The aim here is to find the strain along [001] under uniaxial stress at which HfNb2MoC4 (C2/m) has a volume per atom of 11.08 Å³, within 0.01 Å³. The calculations use vdW-DF-C09 in SIESTA. We only have calculations at -1.5, -0.75, 0, +0.75 and +1.5 %, so those are the settings to choose from.

The search begins at 0 %, with a result of 11.16 Å³. The value so far is too high. Since stretching a crystal usually gives it more volume, the next setting to try is -1.5 %, which gives 11.08 Å³. That result is within the tolerance, which ends the search.